Searching crystals of space group P4/mmm for a given band gap

For 12 crystals of space group P4/mmm I look for a band gap of 3.21 eV, allowing 0.10 eV. The band gap is calculated in GPAW 26.7.0 with PBE, one candidate after another. Before these calculations I relaxed the crystal structures with a different method, r2SCAN.

Each candidate's mean atomic mass is given below. These values are known before the search starts.

\begin{tabular}{lr}
\hline
candidate & mean atomic mass (u) \\
\hline
ScAl2GaAs4 & 58.54 \\
BaSrHf2O6 & 67.79 \\
ScAl2InAs4 & 64.18 \\
Sr2ZrHfO6 & 54.09 \\
MgZrAl2O6 & 26.55 \\
ZrNbPb2O6 & 69.45 \\
ScAl2GaSb4 & 81.96 \\
Mg2SO & 24.17 \\
Pb2TeSe & 155.24 \\
SrZrAl2O6 & 32.88 \\
CaZrAl2O6 & 28.13 \\
Ba2SnPbO6 & 69.66 \\
\hline
\end{tabular}

Earlier results for crystals of space group P4/mmm show that those with a higher mean atomic mass mostly have a smaller band gap, and I use this to guide the choice. ZrNbPb2O6 comes first and gives 0.00 eV. Since the result lies below the target, I choose a candidate with a lower mean atomic mass. It is Mg2SO (24.17 u), and the result is 3.23 eV. With this result the crystal matches the target, and I stop.